We look for the strain along [001] under uniaxial stress at which the volume per atom of GaAlSb2 (Cm) reaches 29.01 Å³ within 0.02 Å³, and answer this with PET-OMAD-S calculations in UPET. Only the settings -1.6, -0.8, 0, +0.8 and +1.6 % are open to calculation.

At 0 %, the first run yields 28.82 Å³. So far the result is too low, and stretching a crystal usually gives it more volume. The search therefore continues with +0.8 % and obtains 28.92 Å³. From a linear estimate through the last two runs, the target lies at about +1.52 %. The closest setting we can use is +1.6 %, which gives 29.01 Å³. This lies within the tolerance of the target, so the search ends.